Using VASP at the PBEsol level, I search for the biaxial strain in the (10-10) plane that brings the mean nearest-neighbour distance of Ta5P6 (P6_3/mcm) to 2.498 Å, with a tolerance of 0.001 Å. I could only run calculations at 0, +0.75, +1.5 and +2.25 %, so the answer is restricted to these settings.

My first run, at 0 %, gives 2.485 Å. At this point my result was too low. It is known that stretching a crystal usually moves its atoms apart, so the next setting I chose was +1.5 %, and it yielded 2.493 Å.

From a linear estimate based on the last two runs, I expect the target near +2.44 %. I run the closest available setting, +2.25 %, and obtain 2.498 Å. The result agrees with 2.498 Å within the tolerance, which concluded the search. In total I made three runs.

The following table collects these runs in the order I made them.

```
strain (%)  mean nearest-neighbour distance (Å)
0                                         2.485
1.5                                       2.493
2.25                                      2.498
```